# Which of the crystals that contain hafnium has the wanted band gap

Among 10 crystals that contain hafnium, we look for one with a band gap within 0.05 eV of 4.36 eV. Calculations with GLLB-SC in GPAW 26.7.0 are run for one candidate at a time. Before these calculations, the structures had been relaxed with PBE+D3(BJ). Each candidate's mean atomic mass is already available, as the table shows.

```
candidate  structure  mean atomic mass (u)
Hf2SeS3         P3m1                  88.7
ZrHfSeS3        P3m1                  74.1
ZrHf3S8         C2/m                  73.6
Zr2HfS6         C2/m                  61.5
Hf5Se4S6        P3m1                  93.4
HfPt2SnS8       C2/m                  78.7
Zr2HfSe6         R-3                  92.8
HfSnSe2S2       P3m1                  86.5
HfSn2S6        P-3m1                  67.6
HfTi2GeO8       Pmm2                  39.6
```

For crystals that contain hafnium, earlier results show that mean atomic mass and band gap mostly move in opposite directions: a higher mean atomic mass usually means a smaller band gap. The choice follows from this. Our first choice is Hf2SeS3, and its band gap is 1.25 eV. To bring the value up, we pick a crystal whose mean atomic mass is lower: HfTi2GeO8, at 39.6 u. The result is 4.33 eV. This is the crystal we were looking for, so the search ends here.